The task is to find the pressure at which the minimum direct gap of WSiGeO6 (P2) reaches 2.535 eV, within 0.020 eV. Each run is a rev-vdW-DF2 calculation in Quantum ESPRESSO. The workflow accepts 0, 3, 6 and 9 GPa as settings and no others.

The first run, at 0 GPa, gives 2.868 eV.

With the first run at an end of the range and its value too high, only one direction is left to explore. The workflow continues with 3 GPa: 2.670 eV.

The linear estimate from the last two runs is about 5.0 GPa. The run at 6 GPa, the closest available setting, gives 2.594 eV.

The last two runs define a straight line that meets the target at about 8.3 GPa. The nearest possible setting, 9 GPa, yields 2.528 eV.

This is within the tolerance of the target, and the search ends after four runs.

All runs from the steps above are collected in the following table in chronological order.

```
pressure (GPa)	minimum direct gap (eV)
0	2.868
3	2.670
6	2.594
9	2.528
```